# Finding the pressure that gives Ni3PdSi3Ge (Pm) a chosen density

For Ni3PdSi3Ge (Pm), the question is which pressure brings the density to 6.992 g/cm³ within 0.030 g/cm³. Calculations with PBE in VASP 6.6.1 were used to find out. In practice, runs were possible at the following settings and no others: 0, 4, 8, 12 and 16 GPa.

Starting at 8 GPa gives a value of 7.163 g/cm³. It is known that pressure raises the density. As the result up to this point was too high, this pointed towards 0 GPa, which gave 6.834 g/cm³.

A straight line through the last two runs reaches the target at about 3.8 GPa. The nearest available setting is 4 GPa, which gives 7.006 g/cm³. As this falls within the tolerance, no further runs were needed.